### Searching films with (11-20) faces for a given ionisation energy

This page records a search among 17 films with (11-20) faces for an ionisation energy of 4.74 eV (tolerance 0.10 eV). Each candidate was calculated individually with PBEsol as implemented in VASP. The table below gives, for each candidate, the band gap obtained in earlier calculations.

| candidate | crystal structure | film | band gap (eV) |
|---|---|---|---|
| Si3Sn(11-20) | P3m1 | 8.0 Å, H-capped | 1.45 |
| Al3In2SbAs4(11-20) | R3m | 4.2 Å | 1.62 |
| La2MgTiO6(11-20) | R-3 | 5.6 Å | 3.43 |
| ScBN2(11-20) | P3m1 | 4.6 Å | 1.38 |
| K5Br2Cl3(11-20) | R-3m | 6.8 Å | 3.93 |
| KHgSb(11-20) | P6_3/mmc | 7.2 Å | 0.26 |
| AlGaBi2(11-20) | P3m1 | 4.5 Å | 1.12 |
| ZnHg4Te4Se(11-20) | R3m | 6.7 Å | 0.84 |
| GeSnTe2(11-20) | R3m | 6.4 Å | 0.34 |
| Al3Ga2As5(11-20) | R3m | 6.0 Å | 0.19 |
| AlGa4Sb5(11-20) | R3m | 8.7 Å | 0.56 |
| Zn3Cd2S5(11-20) | R3m | 5.9 Å | 2.29 |
| CaGaAgSb2(11-20) | P3m1 | 4.5 Å | 1.05 |
| CdS(11-20) | wurtzite | 8.3 Å | 1.87 |
| KMgAs(11-20) | P6_3mc | 8.9 Å | 0.65 |
| Zn2TeSe(11-20) | P3m1 | 8.3 Å | 1.94 |
| Ag2IBr(11-20) | R3m | 4.5 Å | 2.04 |

In earlier results for films with (11-20) faces, crystals with a larger band gap have mostly shown a higher ionisation energy. This observation is used to choose among the candidates. The value obtained for Al3In2SbAs4(11-20), the starting candidate, is 5.36 eV. To lower the result, a candidate with a smaller band gap is needed. CaGaAgSb2(11-20), at 1.05 eV, gives 4.62 eV. Linear estimate from the last two results: a band gap of about 1.14 eV. The closest remaining candidate is AlGaBi2(11-20), at 1.12 eV. It gives 4.76 eV. The result falls within the tolerance, so this crystal is the one that was looked for, and the search ends after three runs.